Let us find the strain along [100] under uniaxial stress at which LaYCu2Sb4 (P4mm) reaches a transverse strain of 0.4 %, to within 0.1 %. We try settings one at a time, calculating each with VASP at the PBEsol level. Keep in mind that results can be obtained for -2.4, -1.2, +1.2 and +2.4 % only, so those are the settings we can check.

The first run, at +1.2 %, gives -0.4 %. With the result too low, we use a piece of physics: a crystal that is stretched in one direction usually shrinks across it. That puts the next setting at -2.4 %, and the calculation gives 0.8 %.

Drawing a straight line through the last two points, we expect the target near -1.2 %. We run the closest setting, -1.2 %, and get 0.4 %. The result falls within the tolerance, so the search is finished after three runs.

For reference, here are all the runs from this exercise, in the order they were carried out.

```
strain (%)  transverse strain (%)
1.2                          -0.4
-2.4                          0.8
-1.2                          0.4
```